Which pressure brings the band gap of B (R-3m) to 1.32 eV, within 0.01 eV? Calculations with PBE+D3, carried out in VASP 6.6.1, settle this. The settings open to calculation are 0, 2.5, 5, 7.5 and 10 GPa.

At 0 GPa, the calculation yields 1.41 eV.
With the first run at the edge of the range and its value too high, one side of the range is closed. The next run is at 2.5 GPa. Its value is 1.37 eV.
A straight line through the last two runs reaches the target at about 5.6 GPa. The nearest available setting is 5 GPa, and it gives 1.32 eV.
The tolerance is satisfied. The search therefore ends.